Sought is the crystal among 14 crystals of space group P6_3/mmc with a mean nearest-neighbour distance of 1.98 Å, within 0.05 Å. The mean nearest-neighbour distance is calculated one candidate at a time with MACE-MPA-0 in MACE 0.3.16.

Each candidate is listed below together with its known mean atomic mass.

\begin{tabular}{lr}
\hline
candidate & mean atomic mass (u) \\
\hline
CaInAs & 76.61 \\
GdAlHg & 128.27 \\
GdScIn & 105.68 \\
YGaO3 & 41.33 \\
CsMnI3 & 113.71 \\
Ru & 101.07 \\
RbFeCl3 & 49.53 \\
CaS & 36.07 \\
SrSnS3 & 60.50 \\
Mg4Ga2O7 & 26.82 \\
LiPt2Sn & 128.95 \\
Sb2CS & 71.90 \\
Cd2Bi & 144.60 \\
MgNb2 & 70.04 \\
\hline
\end{tabular}

In choosing among the candidates, use is made of the observation that, for crystals of space group P6_3/mmc, a higher mean atomic mass mostly goes with a larger mean nearest-neighbour distance.

1. The search starts with Sb2CS, for which 2.60 Å is obtained.
2. This is too high, so a crystal with a lower mean atomic mass is taken next: CaS, with 36.07 u. It gives 2.79 Å.
3. Contrary to the rule of thumb, CaS lies further from the target, which shows that the mean atomic mass alone does not decide. The search goes on. Since the value is too high, Mg4Ga2O7 is calculated next for its lower mean atomic mass of 26.82 u. The result is 1.98 Å.

This matches 1.98 Å within the tolerance, so the search is concluded with this crystal.